# Crystals of space group P4/mmm that contain iron: a search by maximum atomic spin moment

Among 9 crystals of space group P4/mmm that contain iron, we want one whose maximum atomic spin moment comes to 1.684 μB, within 0.050 μB. The calculations use LAK in VASP, one candidate at a time. A different method, PBE, was used earlier to relax the crystal structures. Each candidate's density of states near the Fermi level is known from earlier calculations, as shown in this table:

```json
[
  {"candidate": "Ca2NbFeO6", "DOS within 0.2 eV of the Fermi level (states/eV per atom)": 0.085},
  {"candidate": "Mn2FePt", "DOS within 0.2 eV of the Fermi level (states/eV per atom)": 0.627},
  {"candidate": "Ta2MnFe", "DOS within 0.2 eV of the Fermi level (states/eV per atom)": 0.520},
  {"candidate": "BaFeCO2", "DOS within 0.2 eV of the Fermi level (states/eV per atom)": 0.151},
  {"candidate": "Ba2TaFeO6", "DOS within 0.2 eV of the Fermi level (states/eV per atom)": 0.091},
  {"candidate": "Fe3Co", "DOS within 0.2 eV of the Fermi level (states/eV per atom)": 0.355},
  {"candidate": "CaFeCO2", "DOS within 0.2 eV of the Fermi level (states/eV per atom)": 0.187},
  {"candidate": "NaNb2FeO6", "DOS within 0.2 eV of the Fermi level (states/eV per atom)": 0.351},
  {"candidate": "SrFeCO2", "DOS within 0.2 eV of the Fermi level (states/eV per atom)": 0.177}
]
```

Earlier results tell us something useful about crystals of space group P4/mmm that contain iron: when the density of states near the Fermi level is higher, the maximum atomic spin moment is mostly smaller. This guides which candidate we pick.

Our first candidate, NaNb2FeO6, gives 3.299 μB.

Since the result is too high, the next candidate should have a higher density of states near the Fermi level. We take Ta2MnFe (0.520 states/eV per atom) and get 1.684 μB.

So this is the crystal we were looking for, and the search stops here after two runs.